**Dependence of the band gap of ZnS (P6_3mc) on the biaxial strain in the (0001) plane**

This section describes how I searched for the biaxial strain in the (0001) plane at which the band gap of ZnS (P6_3mc) equals 3.206 eV within 0.005 eV, with calculations at the HSE06@PBE level in GPAW. Prior to these calculations, the crystal structures were relaxed with PBE. Only -1.6, -0.8, 0, +0.8 and +1.6 % can be used as settings.

At 0 %, the first calculation yields 3.182 eV. The result falls short of the target, but from one run I cannot tell whether to increase or decrease the setting. A second run at +0.8 % gives 3.117 eV. That moved the result away from the target, so the next run was on the other side, at −0.8 %. It yields 3.206 eV. That is close enough to the target of 3.206 eV, and no further runs were needed.

All runs discussed above are listed in the table that follows, from first to last.

```
strain (%)	band gap (eV)
0	3.182
0.8	3.117
-0.8	3.206
```